Task: tune the biaxial strain in the (0001) plane until MgZn3Cd3Se7 (R3m) has a volume per atom of 25.33 Å³, within 0.07 Å³. All runs are PBEsol in VASP 6.6.1. The available settings are limited to 0, +1.5, +3 and +4.5 %, and the answer must be sought among these.

Run 1 at +1.5 % gives 25.82 Å³.

0 % is the next setting to try, since the current value is too high and stretching a crystal usually gives it more volume. It comes out at 25.36 Å³. Close enough to 25.33 Å³, so we're done.